### ZrTiSi4 (Amm2): the biaxial strain in the (001) plane that gives a chosen mean nearest-neighbour distance

This search looks for the biaxial strain in the (001) plane that gives ZrTiSi4 (Amm2) a mean nearest-neighbour distance of 2.555 Å, within 0.002 Å. All runs use PBE in VASP. The available settings are -0.5, 0, +0.5 and +1 %. No others can be run.

The search starts at 0 %, which gives 2.544 Å. The value so far is too low. It is known that stretching a crystal usually moves its atoms apart. So the next setting is +0.5 %. It gives 2.554 Å. Done. +0.5 %, with 2.554 Å. Total: two runs.